Finding the pressure that gives Sr2TiNbO6 (P4/mmm) a chosen lattice parameter c

Using MACE with MACE-MPA-0, we search for the pressure at which Sr2TiNbO6 (P4/mmm) reaches a lattice parameter c of 7.97 Å, within 0.01 Å. Calculations are available only at the following settings: 0, 2, 4 and 8 GPa.

We start at 0 GPa and obtain 8.03 Å. The value so far is too high. Since pressure usually shortens the lattice parameters, the next setting should lie on the side this indicates, so we try 4 GPa. It gives 7.97 Å. With this, the target of 7.97 Å is met within the tolerance, and the search is complete.